Selection of crystals that contain tin with a given density

Which of 12 crystals that contain tin has a density of 4.76 g/cm³, within 0.20 g/cm³? The density is calculated with MACE-MPA-0 in MACE, one candidate at a time. For all candidates, the mean atomic mass is known in advance:

```
candidate,structure,mean atomic mass (u)
SiGe2Sn,P-4m2,73.0
Si2SnC2,Cm,39.8
Cu2AuSn3,Cm,113.4
Cd2Sn2Te3Se,P4/mmm,115.5
SnSiO4,P321,35.1
BaSnTe2,R-3m,127.8
MgZn2SnO4,Pm,42.2
GeSnPb2,P-4m2,151.4
PtSnSe,P2_13,130.9
NiCuAg4Sn2,Pmm2,98.9
MgCdSn2S4,Amm2,62.8
TiSn2O6,C2,42.4
```

For crystals that contain tin, earlier results indicate that the density is mostly higher where the mean atomic mass is higher. The choice of candidates follows this. The search begins with Cu2AuSn3. Its density is 8.98 g/cm³. The result exceeds the target. The next candidate therefore has a lower mean atomic mass: SnSiO4 (35.1 u), which gives 2.93 g/cm³. From a straight line through the two latest results, the target corresponds to a mean atomic mass of roughly 58.8 u. Among the remaining crystals, MgCdSn2S4 (62.8 u) is closest. Its result is 3.53 g/cm³. This lies below the target. With its higher mean atomic mass of 73.0 u, SiGe2Sn is calculated next and gives 4.85 g/cm³. This crystal meets the target of 4.76 g/cm³ within the tolerance, and the search stops.